## Target Debye temperature: a search over crystals of space group Cm

Which of 11 crystals of space group Cm has a Debye temperature of 435.5 K, within 10.0 K? We compute the Debye temperature one candidate at a time with PET-OMat-S in UPET. Below are the mean nearest-neighbour distances of the candidates, as found in earlier calculations.

| candidate | mean nearest-neighbour distance (Å) |
|---|---|
| Al3Ga2As3P2 | 2.42 |
| SiSn3Pb2 | 2.75 |
| Ga4SbAs2P | 2.46 |
| Zn4CdTe2Se2S | 2.50 |
| Sn4TeSe2S5 | 2.66 |
| Ag2HgSnSe2S2 | 2.54 |
| CuRh | 2.62 |
| Hf2Ta3CN4 | 2.19 |
| MgMnO2 | 2.02 |
| AlGa2In3N6 | 2.00 |
| AlGaIn3As4P | 2.52 |

Earlier results show that, for crystals of space group Cm, the Debye temperature is mostly lower when the mean nearest-neighbour distance is larger. This guides which candidate comes next.

The first candidate is Sn4TeSe2S5, with a Debye temperature of 233.6 K. Too low. Next is Hf2Ta3CN4, with the smaller mean nearest-neighbour distance of 2.19 Å, giving 431.9 K. The result is within tolerance, so this is the crystal sought, and the search ends after two runs.